**Searching crystals that contain strontium for a target mean nearest-neighbour distance**

This memo tracks a search through 14 crystals that contain strontium for a mean nearest-neighbour distance of 3.13 Å, within 0.05 Å. Each candidate is run separately with PBEsol in Quantum ESPRESSO 7.5.

The mean atomic mass of each candidate is already known and is listed below.

```
candidate,mean atomic mass (u)
Ba2SrWO6 (R-3),64.2
SrY2TiO6 (R32),40.9
SrAlGeH (P3m1),47.1
SrAl2B2Se7 (R32),59.7
Sr2ZnN2 (I4/mmm),53.7
Sr2Hg (I4/mmm),125.3
Sr2TeS (P4/mmm),83.7
KSrNbPO6 (F-43m),34.7
Sr2CaMoO6 (Fm-3m),40.7
Sr2CrAuO4 (P4/mmm),61.0
BaSrZrTiO6 (P4_2/m),46.0
BaSrNF (R3m),64.5
KSrZrNbO6 (P4_2/mmc),40.7
SrHfTiPbO6 (Pmmm),61.7
```

The choice is guided by earlier results for crystals that contain strontium, where a higher mean atomic mass usually came with a larger mean nearest-neighbour distance.

1. Our first run is on SrY2TiO6, which gives 2.02 Å.
2. That is too low, so we move to a crystal with a higher mean atomic mass: Sr2TeS, at 83.7 u. It gives 3.16 Å.

The search is done, since this crystal is the match. Total: two runs.